This section determines the pressure that brings the change in volume per atom of TiCu (P4/nmm) to −2.860 %, to within 0.100 %, using MACE-MPA-0 as implemented in MACE. Calculations are available only at the settings 1.5, 3, 4.5 and 6 GPa.

The initial run is made at 6 GPa and gives −3.792 %. The result of the first run, made at an end of the range, is too low. Only settings on one side are left, and 4.5 GPa comes next, giving −2.917 %. That result is within the tolerance, and the search is complete after two runs.